The task was to find which of 10 crystals of space group P3m1 has a density of 3.81 g/cm³, within 0.30 g/cm³. The density was calculated for one candidate at a time with CHGNet 0.3.0 in the chgnet package. For all candidates, the mean atomic mass was available beforehand, as listed below.

```json
[
  {"candidate": "GeSn4C3", "mean atomic mass (u)": 72.9},
  {"candidate": "ScAl2N3", "mean atomic mass (u)": 23.5},
  {"candidate": "CuPt", "mean atomic mass (u)": 129.3},
  {"candidate": "NbCrW2N4", "mean atomic mass (u)": 71.1},
  {"candidate": "GaAl3N4", "mean atomic mass (u)": 25.8},
  {"candidate": "Sc2AlGaN4", "mean atomic mass (u)": 30.3},
  {"candidate": "ScAl2InN4", "mean atomic mass (u)": 33.7},
  {"candidate": "MgCd", "mean atomic mass (u)": 68.4},
  {"candidate": "Mg3TeSeS", "mean atomic mass (u)": 51.9},
  {"candidate": "CdZnS2", "mean atomic mass (u)": 60.5}
]
```

The candidates were ordered using a trend found in earlier results for crystals of space group P3m1: those with a higher mean atomic mass mostly had a higher density.

Run one was done for NbCrW2N4 and gave 11.70 g/cm³. To bring the value down, a lower mean atomic mass was needed. ScAl2N3, at 23.5 u, was calculated and returned 3.28 g/cm³. A straight-line estimate through the two latest results pointed to a mean atomic mass near 26.5 u. Among the candidates left, GaAl3N4 (25.8 u) was closest. Its result was 3.94 g/cm³. The result met the target of 3.81 g/cm³ within the tolerance, so this was the crystal being sought.